# Finding a crystal with a set formation energy among crystals that contain aluminium

The aim is to find, among 13 crystals that contain aluminium, a crystal with a formation energy of -0.4341 eV/atom, to within 0.0600 eV/atom. Each candidate is calculated in turn with PET-OMat-S+D3(BJ) in UPET 0.3.1. I start from the volumes per atom of the candidates, which earlier calculations provide:

| candidate | structure | volume per atom (Å³) |
|---|---|---|
| Y2ScAlN4 | P2/m | 12.117 |
| Al5Ga3Sb7As | P1 | 28.235 |
| Sc6AlInN8 | Pmmm | 11.087 |
| Al3B3P2N4 | Amm2 | 13.228 |
| AlGa3Te2Se2 | Cm | 27.113 |
| AlGa4In2As7 | Imm2 | 24.444 |
| AlGa2SbP2 | Cm | 22.712 |
| Al2GaInN4 | P4/mmm | 9.868 |
| Al4Ga3InAs2P6 | Pm | 21.459 |
| Al2BAs3 | Imm2 | 19.463 |
| Al4Sb2AsP | P-42m | 25.086 |
| ScAl2InN4 | P4/mmm | 10.351 |
| AlB5P6 | Amm2 | 16.784 |

For crystals that contain aluminium, earlier results show volume per atom and formation energy mostly rising together: a larger volume per atom usually means a higher formation energy. I pick candidates accordingly.

1. I start with AlGa2SbP2, which gives -0.3031 eV/atom.
2. That is too high, so I turn to a crystal with a smaller volume per atom: Al4Ga3InAs2P6, at 21.459 Å³. It gives -0.4214 eV/atom.

This is the crystal I was looking for, so the search ends here.